# Tuning the density of MgZn2Te3 (P3m1) by biaxial strain in the (11-20) plane

We looked for the biaxial strain in the (11-20) plane at which the density of MgZn2Te3 (P3m1) comes to 4.974 g/cm³, allowing a tolerance of 0.009 g/cm³. Each run used PBEsol in VASP. Calculations are available only at the following settings: -1.6, -0.8, 0, +0.8 and +1.6 %.

The first run, at +1.6 %, gives 4.920 g/cm³. The value so far is too low. Since stretching a crystal usually lowers its density, the next setting to try is +0.8 %, which gives 4.969 g/cm³. The search is finished: the result lies within the tolerance, reached in two runs.